# Which of the films that contain titanium has the wanted work function

This entry searches 12 films that contain titanium for a work function of 4.29 eV, within 0.07 eV. Each candidate is calculated in turn with r2SCAN in VASP.

Below is the mean nearest-neighbour distance for every candidate. These values were calculated earlier.

```
candidate,crystal structure,film,mean nearest-neighbour distance (Å)
TiWSi2(100),Pmn2_1,4.0 Å,2.5054
Ti2WMoC4(010),C2/m,4.6 Å,2.0911
Ti4CN3(11-20),R-3m,4.5 Å,2.0593
YTi2S4I(101),P4/mmm,12.4 Å,2.4190
TiMoSi2(100),Pmn2_1,3.9 Å,2.4954
Ti5VN6(100),C2/m,6.3 Å,2.0436
Ti2NbCN2(010),Imm2,4.3 Å,2.0748
TiSi(100),Pnma,12.9 Å,2.4576
TiTaC(11-20),P3m1,7.6 Å,2.0792
ZrTiN2(11-20),P-6m2,4.6 Å,2.0202
TiNbSi4(001),C2/m,7.2 Å,2.4573
TiPdGe(10-10),P-62m,7.6 Å,2.5463
```

Within films that contain titanium, the work function is mostly larger where the mean nearest-neighbour distance is larger. Earlier results show this trend. It guides which candidate comes next.

1. First candidate: ZrTiN2(11-20), with a work function of 3.58 eV.
2. This is too low. A crystal with a larger mean nearest-neighbour distance is next: TiTaC(11-20), with 2.0792 Å. It gives 3.33 eV.
3. The run for TiTaC(11-20) went the wrong way. The mean nearest-neighbour distance evidently does not settle the outcome by itself. Since the value is too low, a crystal with a larger mean nearest-neighbour distance comes next. That is YTi2S4I(101), at 2.4190 Å, and it yields 4.78 eV.
4. The result is above the target. The next candidate should have a smaller mean nearest-neighbour distance. Ti2WMoC4(010), at 2.0911 Å, gives 4.24 eV.

That is close enough to 4.29 eV. This crystal is the one looked for.